# Searching crystals that contain antimony for a given density

Using PBEsol in VASP, we calculate the density of 11 crystals that contain antimony one after the other until one reaches 9.568 g/cm³ within 0.300 g/cm³. The following table lists the mean atomic mass of each candidate, which is known beforehand.

```
candidate       structure  mean atomic mass (u)
KSbO2                C2/c                 48.21
Li4Ag2BiSb         P4/nmm                 71.78
MnIrSb       half-Heusler                122.97
K2Mg2SbAs            Imma                 53.91
FeSb            NiAs type                 88.80
PtSb2                Pa-3                146.20
GaIn3Bi3Sb           Pmm2                145.36
CaGaAgSb2            P3m1                 92.24
BiSbTe2S              R3m                123.60
Mn3PtRu2Sb3          P3m1                103.03
AlGa4Sb5            I-4m2                 91.47
```

Among crystals that contain antimony, a higher mean atomic mass mostly goes with a higher density, as earlier results show. The search uses this relation to choose its candidates.

1. We begin with Li4Ag2BiSb, which gives 6.723 g/cm³.
2. We are below the target and move to Mn3PtRu2Sb3, whose mean atomic mass of 103.03 u is higher. This gives 9.365 g/cm³.

The result meets the target of 9.568 g/cm³, so this crystal is the one sought.